# Search over thickness of a film with (100) faces for a target mean nearest-neighbour distance of TiSi (Pnma)

The aim was to find the thickness of a film with (100) faces at which the mean nearest-neighbour distance of TiSi (Pnma) reached 2.450 Å, within 0.001 Å. This was answered with PBE calculations in CP2K. Runs were possible only at the following settings: 6.5, 9.8, 13.1 and 16.3 Å.

A first run at 9.8 Å gave 2.464 Å. Too high so far. One run alone could not show the direction, and a second was made at 6.5 Å, with 2.450 Å. The result fell within the tolerance, and no further runs were needed.